We want to find the biaxial strain in the (0001) plane that brings the band gap of Al2GaN3 (P3m1) to 2.75 eV, with a tolerance of 0.02 eV, using PBE calculations in VASP. Runs are available only at 0, +1, +2 and +3 %, and no intermediate settings may be used.

The first run, at 0 %, gives 2.83 eV. The value from the first run, made at an extreme setting, is too high. Because no setting lies further out on that side, the search must turn toward the others, and the next run, with +1 %, gives 2.75 eV. Since this is close enough to the target of 2.75 eV, no further runs are needed.